**Determination of the biaxial strain in the (0001) plane that yields a target density in GaS (P-6m2)**

At which biaxial strain in the (0001) plane does the density of GaS (P-6m2) attain 3.87 g/cm³, within a tolerance of 0.01 g/cm³? This question is addressed by r2SCAN+D3(BJ) calculations in GPAW 26.7.0. Runs could be performed exclusively at -1.5, 0, +1.5 and +3 %, and no intermediate settings were considered.

We begin at 0 %, which gives 3.90 g/cm³.

The value obtained so far is too high. Since stretching a crystal usually lowers its density, the next run used +1.5 %, which gave 3.83 g/cm³. The target of 3.87 g/cm³ lies between the results for 0 % and +1.5 %, which are neighbouring settings, but neither result falls within the tolerance. The closer of the two is 0 %, at 3.90 g/cm³. Linear interpolation between them reaches the target at approximately +0.6 %.